# GaSbP6 (R3m): reaching a set density by adjusting biaxial strain in the (0001) plane

This part concerns GaSbP6 (R3m). Using PET-OMAD-S calculations in UPET, I search for the biaxial strain in the (0001) plane at which its density is 4.134 g/cm³, give or take 0.005 g/cm³. I have set up calculations at -2, -1, 0, +1 and +2 % only. Settings between these values are not possible.

My first calculation was at 0 %. The result is 4.157 g/cm³. The value so far was too high. Since stretching a crystal usually lowers its density, I moved to +2 %, on the side this points to, and obtained 4.110 g/cm³.

The linear estimate from the last two runs is about +1.0 %. At +1 %, the nearest setting I can use, the result is 4.134 g/cm³. That is close enough to the target of 4.134 g/cm³, and the search ends here.